**Locating a wanted minimum direct gap among crystals that contain arsenic**

The question addressed here is which of 12 crystals that contain arsenic has a minimum direct gap of 2.109 eV, within 0.080 eV. The minimum direct gap is calculated with revTPSS in VASP 6.6.1 for one candidate at a time. Before these calculations were carried out, the crystal structures had been relaxed with a different method, PBE. Each candidate's mean atomic mass is available beforehand and is given in the following table.

<table>
<tr><th>candidate</th><th>mean atomic mass (u)</th></tr>
<tr><td>Al7Sb3As4 (R3m)</td><td>61</td></tr>
<tr><td>Cs4Sb3As3 (Cm)</td><td>112</td></tr>
<tr><td>Al3As2P (P3m1)</td><td>44</td></tr>
<tr><td>Ga2In4As3P3 (Cm)</td><td>76</td></tr>
<tr><td>Li2BiAsF12 (P-1)</td><td>33</td></tr>
<tr><td>AlIn2AsP2 (P3m1)</td><td>66</td></tr>
<tr><td>Al2SbAs (P-4m2)</td><td>63</td></tr>
<tr><td>AlGaSbAs (Pm)</td><td>73</td></tr>
<tr><td>Ga5As3P2 (I-4m2)</td><td>64</td></tr>
<tr><td>AlGa2Sb2As (Imm2)</td><td>81</td></tr>
<tr><td>CsBa2AsCl2 (P-6m2)</td><td>92</td></tr>
<tr><td>Al3Ga2AsP4 (R3m)</td><td>42</td></tr>
</table>

For crystals that contain arsenic, earlier results indicate that a higher mean atomic mass mostly comes with a smaller minimum direct gap. This relation is used to direct the search. The search begins with Al2SbAs, whose minimum direct gap comes out as 1.183 eV. This falls short of the target, and the search therefore turns to a crystal with a lower mean atomic mass, namely Al3Ga2AsP4 (42 u). Its result is 1.554 eV. Since this is too low, a crystal with a lower mean atomic mass is taken next: Li2BiAsF12, with a mean atomic mass of 33 u, which gives 3.007 eV. Across the three runs carried out, no crystal met the requirement. The guiding rule and the values already obtained indicate that the desired mean atomic mass should lie between 33 u and 42 u, and because none of the untried candidates falls inside these bounds, the search was brought to an end. The nearest value was found for Al3Ga2AsP4, namely 1.554 eV.